Which strain along [0001] under uniaxial stress gives the uniaxial stress we want for AlIn2P3 (P3m1)

This search looks for the strain along [0001] under uniaxial stress at which the uniaxial stress of AlIn2P3 (P3m1) hits 1.7 GPa to within 0.2 GPa, using PBE as implemented in VASP. Only -1.6, -0.8, +0.8 and +1.6 % are available as settings for a run.

Starting point: -0.8 %, which gives -1.0 GPa.

The value so far is too low. Since more stretching needs more tensile stress, the next setting to try is +0.8 %, which gives 0.9 GPa.

A linear estimate from the last two runs points to about +1.47 %. We run at the closest available setting, +1.6 %, and get 1.8 GPa.

This is close enough to the target of 1.7 GPa, and the search stops after three runs.